The search covers 14 crystals that contain tin. Its aim is a Debye temperature of 328 K, within 10 K. Each step is one calculation with PET-OMat-S in UPET.

Earlier calculations give the mean nearest-neighbour distance of each candidate. The table lists these values.

```
candidate                   mean nearest-neighbour distance (Å)
CuAuSn8 (C222)                                           2.8150
RbSnBr3 (cubic perovskite)                               3.1817
CaSn2Pb (P4/mmm)                                         3.3773
CuAgSn (half-Heusler)                                    2.6805
Si2GeSnC2 (Imm2)                                         2.0745
Ge3Sn3N8 (R3)                                            1.9070
InAg9Sn2 (P-6m2)                                         2.9437
TaV2Mn3Sn2 (Amm2)                                        2.6436
MnSnS2 (C2/m)                                            2.6936
Sn2PbTe2Se (P3m1)                                        3.0940
NdSn2Pb (P4/mmm)                                         3.4174
ThCoSn (P-62m)                                           2.8490
TaSi5SnC5 (P3)                                           1.9939
SnO2 (R32)                                               1.9618
```

For crystals that contain tin, the mean nearest-neighbour distance and the Debye temperature tend to move in opposite directions. A larger mean nearest-neighbour distance usually means a lower Debye temperature. The search uses this pattern.

Candidate one is Sn2PbTe2Se. The calculated value is 149 K. This is below the target. The next candidate should have a smaller mean nearest-neighbour distance. The choice is TaV2Mn3Sn2 (2.6436 Å), which gives 328 K. This crystal meets the target of 328 K. The search ends here.